The task is to find the pressure that gives Ti2TaPdSi4 (Pmmm) a lattice parameter a of 3.6080 Å, to within 0.0030 Å. The runs use PBEsol in VASP 6.6.1. Calculations are available only at the following settings: 0, 5, 10 and 20 GPa.

Starting at 0 GPa, the run gives 3.6629 Å. The value so far is too high. Since pressure usually shortens the lattice parameters, the next run moves to 10 GPa, which gives 3.6289 Å. From the last two runs, a linear estimate gives about 16.1 GPa. The closest available setting, 20 GPa, yields 3.6061 Å. Here the result meets the tolerance, and the search ends.